# Screening crystals of space group P2_1/m for a specified band gap

We look among 8 crystals of space group P2_1/m for one whose band gap equals 2.2 eV to within 0.1 eV. Each candidate in turn receives a PBEsol calculation in the unnamed plane-wave code. The table below lists the mean nearest-neighbour distance for every candidate, taken from earlier calculations.

| candidate | mean nearest-neighbour distance (Å) |
|---|---|
| In6Se7 | 2.7193 |
| HfSi2N4 | 1.7795 |
| Sc2GaInN4 | 2.1940 |
| PbSeO3 | 1.8698 |
| Al6Se7 | 2.5270 |
| FeNiB2 | 1.9436 |
| Ga6Se7 | 2.5369 |
| Bi4SeS5 | 2.6879 |

The choice of the next candidate follows a trend seen in earlier results for crystals of space group P2_1/m: a larger mean nearest-neighbour distance mostly comes with a smaller band gap.

1. We begin with Ga6Se7, which gives 0.0 eV.
2. The value lies below the target. We therefore choose HfSi2N4, with a smaller mean nearest-neighbour distance of 1.7795 Å, and obtain 2.2 eV.

The search ends with HfSi2N4, whose value of 2.2 eV matches the target.